At what pressure does the band gap of Tl3AsSe3 (R3m) reach 0.637 eV, to within 0.030 eV? In this example we answer that question with r2SCAN calculations in VASP. We are limited to a fixed set of settings here, namely 0, 1, 2 and 3 GPa, so no other values can be chosen.

The first run, at 0 GPa, gives 1.005 eV. Our first run sat at one end of the range of settings, and the value it gave was too high. The only way forward is towards the other end, so we try 1 GPa next and obtain 0.794 eV. A straight line through the last two runs reaches the target at about 1.7 GPa. The nearest setting available is 2 GPa, which gives 0.633 eV. The result is close enough to the target value of 0.637 eV, so no further runs are needed.

To sum up, the following table gathers the runs described so far, listed in the order in which they were done.

| pressure (GPa) | band gap (eV) |
|---|---|
| 0 | 1.005 |
| 1 | 0.794 |
| 2 | 0.633 |